We want the strain along [010] under uniaxial stress at which NaGaSi2O6 (C2/c) has a volume per atom of 10.70 Å³, within 0.01 Å³. To find it, runs are made with PET-OMat-S+D3(BJ) in UPET. The choice of settings is limited to 0, +0.75, +1.5 and +2.25 %, and no further values can be calculated.

A first calculation at 0 % yields 10.62 Å³. So far the result is too low. Given that stretching a crystal usually gives it more volume, the setting on the side indicated is +1.5 %, and it yields 10.70 Å³. The value lies inside the tolerance, so the search finishes with two runs.